Which of 10 crystals of space group Cm that contain selenium had a minimum direct gap of 0.31 eV, within 0.05 eV? To find out, we calculated the minimum direct gap of one candidate at a time, using RPBE in GPAW 26.7.0. Before these calculations, the crystal structures had been relaxed with PBEsol.

We already had the mean atomic mass of all candidates, as shown in the table below.

| candidate | mean atomic mass (u) |
|---|---|
| Mg3Zn3Se2S4 | 46 |
| Cd2Hg2SeS3 | 100 |
| Zn2Cd2SeS3 | 66 |
| ZnCd3Se4 | 90 |
| Mg3Hg3Se2S4 | 80 |
| BiSb3Te4Se2 | 124 |
| Ge2Bi2Te4Se | 128 |
| Mg3Pb3Se2S4 | 82 |
| Mg3Cd3Se2S4 | 58 |
| AlGaIn2Se6 | 80 |

Among crystals of space group Cm that contain selenium, a higher mean atomic mass had mostly gone together with a smaller minimum direct gap in earlier results. This pattern helped us decide which candidate to try.

We began with Mg3Cd3Se2S4 and obtained a minimum direct gap of 0.77 eV. This was too high, so next we chose a crystal with a higher mean atomic mass: AlGaIn2Se6, whose mean atomic mass is 80 u. It gave 0.97 eV. With AlGaIn2Se6 the value went the wrong way, even though the rule of thumb said otherwise. The mean atomic mass was clearly not the only factor. We kept searching. We were above the target. Following the rule of thumb, we tried BiSb3Te4Se2, whose mean atomic mass of 124 u is higher. The result was 0.20 eV. The result was below the target. We therefore picked Cd2Hg2SeS3, with a lower mean atomic mass of 100 u, and got 0.28 eV. That was close enough, and we had found the crystal we were after.